Using the unnamed code with PBEsol, I went through 11 crystals that contain silicon one at a time to find one with a density of 5.967 g/cm³, within 0.200 g/cm³.

Known mean atomic mass for all candidates:

```
candidate              mean atomic mass (u)
Nb3Co3Si2GeSn (Pm)                    70.30
ZrSiGe (F222)                         63.98
Si3N4 (P31c)                          20.04
ZrTi2WSi4 (I-4m2)                     60.39
CdSi2 (CdI2 type)                     56.19
Ru2SiGe (Heusler)                     75.71
Hf2SiGeO8 (I-4m2)                     48.81
AlCo2Si (P2_1)                        43.23
Pd4SiGe (P-6m2)                       87.73
Cu6SiO8 (F-43m)                       35.82
Zr3Mn3Ir3SiGe2 (Imm2)                 99.04
```

Earlier results for crystals that contain silicon show that those with a higher mean atomic mass mostly have a higher density as well. That guides which candidate to try.

1. The first run is for CdSi2: 4.859 g/cm³.
2. Too low. Going to a higher mean atomic mass, I picked ZrSiGe (63.98 u), which gives 6.288 g/cm³.
3. A straight line through the last two results puts the target at a mean atomic mass of about 62.23 u. Among the remaining candidates, ZrTi2WSi4 comes nearest, at 60.39 u. It gives 6.092 g/cm³.

That is the one. Finished after three runs.